The question here is which of 10 crystals that contain antimony has a density of states near the Fermi level of 0.23 states/eV per atom, within 0.01 states/eV per atom. I calculated the density of states near the Fermi level for one candidate at a time with PBE in GPAW. The mean nearest-neighbour distance of each candidate is known from earlier calculations and is listed in the following table.

```
candidate   structure  mean nearest-neighbour distance (Å)
Zn4SbAs          P4mm                                 2.72
Ca2CuSbO4      P4/mmm                                 2.20
Cu6SnSb        P4/mmm                                 2.75
Mn2CoCuSb2        R3m                                 2.52
HgGeBiSb          R3m                                 2.80
Ti2Sb          I4/mmm                                 2.78
LaYRu4Sb4        C2/m                                 2.74
ZnInNiSb         P3m1                                 2.60
CrSb2          I4/mcm                                 2.84
InSb           P4/mmm                                 3.33
```

For crystals that contain antimony, earlier results indicate that the density of states near the Fermi level is mostly higher where the mean nearest-neighbour distance is larger. I chose the candidates accordingly.

A first calculation for Mn2CoCuSb2 gave 0.28 states/eV per atom. This is too high, so I turned to a crystal with a smaller mean nearest-neighbour distance: Ca2CuSbO4, whose mean nearest-neighbour distance is 2.20 Å. It gave 0.22 states/eV per atom. With this result inside the tolerance, this crystal is the one sought, found after two runs.